Which of 14 crystals that contain gallium has a mean nearest-neighbour distance of 1.896 Å, within 0.030 Å? To answer this, the mean nearest-neighbour distance is calculated for one candidate at a time with PET-MAD-S 1.6 in UPET. The table below gives the known mean atomic mass of each candidate.

| candidate | structure | mean atomic mass (u) |
|---|---|---|
| GaInTeS2 | Cc | 75.25 |
| YAlGaN3 | Cm | 37.94 |
| Zn2Ga5Ge | P3m1 | 69.00 |
| AlGaInP3 | P3m1 | 50.74 |
| Ga4B2Sb5P | P1 | 78.36 |
| Al2Ga2As3N | R3m | 54.02 |
| ScAl2GaO6 | R3 | 26.46 |
| Al8GaInSb10 | Cm | 80.90 |
| AlGa2N3 | Cc | 34.74 |
| Ga3Sb2N | P3m1 | 77.78 |
| Ga5AsP4 | I-4m2 | 54.74 |
| YGa3N4 | Cmmm | 44.26 |
| Ga2BiN3 | Cm | 65.07 |
| Rb2GaAuCl6 | Fm-3m | 65.03 |

Among crystals that contain gallium, a higher mean atomic mass has mostly gone with a larger mean nearest-neighbour distance in earlier results, and the choice of candidates is guided by this.

The first calculation, for Ga5AsP4, yields 2.373 Å. This is too high, so the next candidate has a lower mean atomic mass: AlGa2N3, with 34.74 u. It gives 1.908 Å. The search therefore ends here, after two runs, with this crystal as the answer.